**Search among crystals of space group P4/mmm for a wanted maximum zone-centre phonon frequency without LO shift**

This search went through 9 crystals of space group P4/mmm to find one with a maximum zone-centre phonon frequency without LO shift of 254 cm⁻¹, within 9 cm⁻¹, with the maximum zone-centre phonon frequency without LO shift obtained for each candidate in turn from PET-MAD-S 1.6 calculations in UPET 0.3.1.

The following table lists the mean atomic mass, already known for each candidate.

| candidate | mean atomic mass (u) |
|---|---|
| Cs2AuAsCl6 | 75 |
| GaInSe2 | 86 |
| YInF6 | 40 |
| ZnSnTeSe | 98 |
| RbNaF2 | 37 |
| Cs2YAgCl6 | 68 |
| ZrHfSi2 | 81 |
| CuPt2W | 159 |
| K2SnPbCl6 | 62 |

Previous results for crystals of space group P4/mmm pointed to a lower maximum zone-centre phonon frequency without LO shift in those with a higher mean atomic mass, and this served as the guide for the search.

1. We started with ZnSnTeSe, which gave 113 cm⁻¹.
2. With the result too low, we chose K2SnPbCl6, whose mean atomic mass of 62 u was lower. Its calculation gave 252 cm⁻¹.

With this result close enough to 254 cm⁻¹, the search among the crystals was complete.